Among 10 crystals of space group Pm, the target is a maximum atomic spin moment of 1.869 μB to within 0.050 μB. Calculations use PBE in VASP 6.6.1 and treat one candidate at a time. Earlier calculations already provide the density of states near the Fermi level for each candidate. These values are:

| candidate | DOS within 0.2 eV of the Fermi level (states/eV per atom) |
|---|---|
| Co2Pd4SiGe2 | 0.578 |
| Co3Ni3Pd2 | 1.291 |
| CoRuSiGe | 0.583 |
| Zn2CdCuO4 | 0.292 |
| Fe3Ni3AsP2 | 0.685 |
| CoNi2RuSi4 | 0.396 |
| ZnCd2CuO4 | 0.425 |
| CoPd5SiGe2 | 0.529 |
| Co2Ni2PtSi3 | 0.681 |
| Ce2Br3Cl3 | 1.515 |

The search draws on a trend seen earlier for crystals of space group Pm: a higher density of states near the Fermi level mostly comes with a larger maximum atomic spin moment. First, ZnCd2CuO4 is calculated. Its maximum atomic spin moment is 0.579 μB. Since the value is below the target, the next candidate has a higher density of states near the Fermi level: Co3Ni3Pd2 at 1.291 states/eV per atom, giving 1.859 μB. The search therefore ends: this is the crystal sought.